This section searches 10 crystals of space group P-3m1 for a formation energy of -2.79 eV/atom within 0.09 eV/atom, calculating one candidate after another with PBE+D3(BJ) in VASP. Values of volume per atom for the candidates, from earlier calculations:

| candidate | volume per atom (Å³) |
|---|---|
| GaSbI | 28.93 |
| CdCl2 | 25.15 |
| Na2VF6 | 12.26 |
| ZrSnO4 | 13.90 |
| CdI2 | 35.48 |
| Bi3TeSe2 | 30.54 |
| Hf2TiSe2S4 | 21.26 |
| HfPtSe4 | 22.40 |
| Sc2SeS2 | 27.05 |
| ZrTiTe4 | 26.66 |

In earlier results for crystals of space group P-3m1, the formation energy mostly rises with the volume per atom: a larger volume per atom goes with a higher formation energy. The candidates are chosen accordingly. Run 1: GaSbI, -0.15 eV/atom. Too high. Next: Na2VF6, with a smaller volume per atom (12.26 Å³). Result: -2.82 eV/atom. This is the crystal sought. The search is complete after two runs.